Finding the pressure at which Ca (fcc) has the desired volume per atom

The task is to find the pressure that gives Ca (fcc) a volume per atom of 41.970 Å³ within 0.200 Å³. Each run is an r2SCAN calculation in the unnamed code. We can run the calculations at 0, 0.5, 1 and 2 GPa and at no other setting.

At 0 GPa, the first calculation gives 43.145 Å³.

So far the value is too high. The next setting follows from the fact that pressure lowers the volume per atom, which points to 0.5 GPa. Its result is 41.995 Å³. That result is within the tolerance of the target, which ends the search.